Here the task is to pick, out of 11 point defects in crystals that contain iron, one whose substitution energy is -0.61 eV, within 0.08 eV. Each candidate is run separately with MACE-MPA-0 in MACE.

From earlier calculations, the change in volume per atom of each candidate is already known:

```
candidate   crystal structure                      defect  change in volume (%)
FeGe                    P2_13  In-doped, cell of 32 atoms                 2.309
FeNiB2                   Amm2  Cu-doped, cell of 24 atoms                 0.578
FeReAs                  P-62m  Sn-doped, cell of 27 atoms                 1.990
In2FeS4                spinel  Cl-doped, cell of 28 atoms                 0.909
Fe3Ni13                 P-6m2  Au-doped, cell of 48 atoms                 1.462
LaFe4P12                 Im-3  As-doped, cell of 34 atoms                 0.838
FeSe2                    Pnnm  As-doped, cell of 24 atoms                 0.024
FeCoPd2                  Pmmm  Mn-doped, cell of 32 atoms                 0.414
FeCoSi4                  R-3m  Ga-doped, cell of 24 atoms                 3.182
FeS2                     Pa-3  Ir-doped, cell of 24 atoms                 2.361
NaLiFe2As2               P4mm   P-doped, cell of 24 atoms                -0.475
```

Among point defects in crystals that contain iron, a larger change in volume per atom mostly goes with a higher substitution energy, at least in earlier results. That is a useful guide here. For Ga-doped FeCoSi4, the first candidate, the calculation gives 2.20 eV. Since the result is above the target, I picked P-doped NaLiFe2As2, with a smaller change in volume per atom of -0.475 %, and got -0.67 eV. With that, the search is over, since this crystal meets the target within tolerance.